Out of 12 silicon-doped crystals, the search looks for one with a maximum gap near the Fermi level of 2.628 eV ± 0.100 eV. Each candidate is calculated in turn with PBEsol in VASP 6.6.1. Earlier calculations give the following values of distance to the site's neighbours for the candidates.

| candidate | crystal structure | defect | mean distance to neighbours (Å) |
|---|---|---|---|
| Al2Ga2SbAs3 | Fmm2 | Si-doped, cell of 32 atoms | 2.466 |
| Al2Ga3As2P3 | R3m | Si-doped, cell of 30 atoms | 2.375 |
| GeSnO4 | Cmmm | Si-doped, cell of 24 atoms | 1.837 |
| BN | wurtzite | Si-doped, −0.75% biaxial strain in the (0001) plane, cell of 36 atoms | 1.820 |
| ScZnAlO4 | R3m | Si-doped, cell of 28 atoms | 1.762 |
| ScGaCu2O4 | P-3m1 | Si-doped, cell of 32 atoms | 1.859 |
| AlN | P6_3/mmc | Si-doped, cell of 32 atoms | 1.879 |
| Al4GaP5 | I-4 | Si-doped, cell of 30 atoms | 2.418 |
| GaAs | zinc blende | Si-doped, cell of 32 atoms | 2.407 |
| Al2GaN3 | Cmc2_1 | Si-doped, cell of 24 atoms | 1.777 |
| Zn2GaCuS4 | I-42m | Si-doped, cell of 32 atoms | 2.293 |
| SrMg2N2 | P4mm | Si-doped, cell of 40 atoms | 2.737 |

Among silicon-doped crystals, a larger distance to the site's neighbours has mostly gone with a smaller maximum gap near the Fermi level in earlier results, and the search uses this as a guide. Calculated first, Si-doped Al4GaP5 has a maximum gap near the Fermi level of 1.190 eV. Since the result is below target, Si-doped ScGaCu2O4 is chosen for its smaller distance to the site's neighbours of 1.859 Å. It gives 0.676 eV. The result for Si-doped ScGaCu2O4 does not follow the rule of thumb and lies further from the target. The distance to the site's neighbours alone is thus an incomplete guide. Since the result is below target, Si-doped ScZnAlO4 is chosen for its smaller distance to the site's neighbours of 1.762 Å. It gives 2.946 eV. The straight line through the two most recent results reaches the target at a distance to the site's neighbours of about 1.776 Å. Si-doped Al2GaN3, whose distance to the site's neighbours of 1.777 Å is nearest, yields 3.307 eV. The result for Si-doped Al2GaN3 moved away from the target, contrary to the rule of thumb. The distance to the site's neighbours therefore does not determine the outcome alone. As the result exceeds the target, the next candidate should have a larger distance to the site's neighbours. Si-doped GeSnO4, with 1.837 Å, yields 1.161 eV. A straight line through the last two results puts the target at a distance to the site's neighbours of about 1.796 Å. Of the remaining candidates, Si-doped BN comes nearest (1.820 Å) and gives 2.571 eV. The result is close enough to 2.628 eV, so this is the crystal that was looked for. The search took six runs.